## Screening crystals that contain boron for a target effective electron mass

Using GPAW with GLLB-SC, candidates from 11 crystals that contain boron are calculated one by one until one has an effective electron mass of 0.23 mₑ within 0.02 mₑ. Structures used here were relaxed beforehand with r2SCAN+rVV10.

Known values of the band gap, from earlier calculations, for each candidate:

| candidate | structure | band gap (eV) |
|---|---|---|
| B2Se3 | R-3c | 1.9 |
| GaB2N3 | Amm2 | 6.0 |
| BN | P-6m2 | 7.3 |
| Ga2BN3 | Amm2 | 4.2 |
| GaBN2 | P-62m | 4.9 |
| Al3B4N7 | Cm | 5.4 |
| B2O3 | R-3c | 8.8 |
| AlB2N3 | Cm | 4.4 |
| BN | P6_3/mmc | 6.4 |
| B2Te3 | R-3c | 0.8 |
| Ga5BN6 | P-62m | 3.4 |

Earlier results for crystals that contain boron show that those with a larger band gap mostly have a larger effective electron mass. This guides the choice.

For Al3B4N7, the first candidate, the effective electron mass is 0.48 mₑ. That is too high, so a crystal with a smaller band gap is next: Ga5BN6, whose band gap is 3.4 eV. It gives 0.27 mₑ. Above target, so the search moves to a smaller band gap: B2Se3 at 1.9 eV gives 0.39 mₑ. Against expectation, B2Se3 lands further from the target. Clearly band gap alone does not decide, and the search continues. Since the result exceeds the target, B2Te3 follows, with a smaller band gap of 0.8 eV, and yields 0.24 mₑ. This is the crystal that was looked for. It meets 0.23 mₑ, and the search needed four runs.